This section looks for the pressure that gives InCu2Au (F-43m) a Fermi velocity of 13.730 ×10⁵ m/s, within 0.020 ×10⁵ m/s. All runs use r2SCAN+D3(BJ) in GPAW. Calculations are available only at 0, 4, 8, 12 and 16 GPa.

The first run is at 0 GPa. It gives 13.508 ×10⁵ m/s.

The first run used an extreme setting. Its value was too low. Only settings on one side remain. The next run uses 8 GPa. It gives 13.743 ×10⁵ m/s.

The result matches the target of 13.730 ×10⁵ m/s within the tolerance. No further run is needed.